Task: among 13 crystals that contain selenium, find one with a volume per atom of 22.877 Å³ (tolerance 0.400 Å³). Method: r2SCAN, in VASP, one candidate per run.

Already available for all candidates is the mean atomic mass:

| candidate | structure | mean atomic mass (u) |
|---|---|---|
| CdHg3Te3Se | Cm | 147.0 |
| Zn3PbSe4 | Pm-3m | 89.9 |
| MnCdSe2 | R3m | 81.3 |
| Mg3ZnCd2Se3S3 | Cm | 58.0 |
| Ta3NbSe10 | Pmm2 | 101.8 |
| Cd2HgSeS2 | P3m1 | 94.8 |
| Mg3BeSe4 | P-43m | 49.7 |
| GaInTeSe | Ima2 | 97.8 |
| ZnSe | P3m1 | 72.2 |
| Bi4SeS3I4 | Pm | 126.6 |
| Zn2HgSe2S | Imm2 | 86.9 |
| Mg2SeS | R3m | 39.9 |
| CdCuSe2 | R3m | 83.5 |

The choice is guided by earlier results for crystals that contain selenium, in which those with a higher mean atomic mass mostly also have a larger volume per atom. First candidate: CdCuSe2, with a volume per atom of 24.189 Å³. Above the target, so the choice moves to a lower mean atomic mass. ZnSe (72.2 u) gives 22.729 Å³. The result matches the target 22.877 Å³, so this is the crystal looked for. The search stops after two runs.